# Which of the films with (010) faces has the wanted band gap

Among 14 films with (010) faces, we look for one with a band gap of 2.278 eV, within 0.100 eV. Each candidate is calculated in turn with r2SCAN+rVV10 in the unnamed code.

The candidates and their mean nearest-neighbour distances, as found in earlier calculations, are these:

```
candidate      crystal structure    film  mean nearest-neighbour distance (Å)
NiPtSiGe(010)             P2_1/m   3.5 Å                               2.2673
NbVO5(010)                    Cm   7.4 Å                               1.7283
NbWMo2(010)                 Cmm2   6.8 Å                               2.7038
RuTeSe(010)               Pmn2_1  18.5 Å                               2.4920
Cu4Pd(010)                  I4/m   5.5 Å                               2.5046
ZrTi3O8(010)                Cmmm  10.0 Å                               1.9089
TaInO4(010)                 P2/c  11.6 Å                               1.9457
PdS2(010)                   Pbca  11.2 Å                               2.1501
InAgS2(010)               Pna2_1   8.2 Å                               2.4426
InMoO4(010)                 Cmmm   6.8 Å                               1.9847
ZnSnAsP(010)                  Cc  12.2 Å                               2.4139
LaTaO4(010)                 P2/c  17.0 Å                               1.9861
Pb3SeS2(010)                Immm   6.0 Å                               2.7013
Nb2O5(010)                  Pmmn   6.4 Å                               1.8649
```

Within films with (010) faces, earlier results link a larger mean nearest-neighbour distance to a smaller band gap in most cases. This points the search to the next candidate.

The calculation for NiPtSiGe(010), the first candidate, gives 0.000 eV.

To raise the result, we choose NbVO5(010), whose mean nearest-neighbour distance of 1.7283 Å is smaller. The calculation gives 2.312 eV.

That settles the search: this crystal is the one wanted.